The task is to find, among 12 crystals that contain lutetium, one with a formation energy of -1.7870 eV/atom, give or take 0.1000 eV/atom. Candidates are calculated one by one with PBE in VASP. The table that follows sets out the mean nearest-neighbour distance for each candidate, taken from earlier calculations.

```json
[
  {"candidate": "Lu2Hf2O7 (Fd-3m)", "mean nearest-neighbour distance (Å)": 2.115},
  {"candidate": "LuSc6AlN8 (Pmm2)", "mean nearest-neighbour distance (Å)": 2.223},
  {"candidate": "LaLu2YO6 (R32)", "mean nearest-neighbour distance (Å)": 2.197},
  {"candidate": "LuScTaNbO8 (P2)", "mean nearest-neighbour distance (Å)": 1.969},
  {"candidate": "LaLuNb2O8 (I-4)", "mean nearest-neighbour distance (Å)": 1.969},
  {"candidate": "K3LuI6 (Fm-3m)", "mean nearest-neighbour distance (Å)": 3.303},
  {"candidate": "LuNbN2F2 (P-4m2)", "mean nearest-neighbour distance (Å)": 2.066},
  {"candidate": "La2LuYO6 (P3m1)", "mean nearest-neighbour distance (Å)": 2.337},
  {"candidate": "LuMnIn2Ni4 (R-3m)", "mean nearest-neighbour distance (Å)": 2.606},
  {"candidate": "Lu2Ga3In3 (Pmm2)", "mean nearest-neighbour distance (Å)": 3.030},
  {"candidate": "LuS (NiAs type)", "mean nearest-neighbour distance (Å)": 2.723},
  {"candidate": "Lu4Al3GaO12 (R3)", "mean nearest-neighbour distance (Å)": 2.006}
]
```

Earlier results for crystals that contain lutetium show that those with a larger mean nearest-neighbour distance mostly have a higher formation energy as well, which helps to guide the choice. For LuNbN2F2, the first crystal calculated, the formation energy is -2.1869 eV/atom. The last result is too low. Going to a larger mean nearest-neighbour distance means LuSc6AlN8, with 2.223 Å, and its result is -1.7646 eV/atom. With that result, the search has found its crystal, after two runs.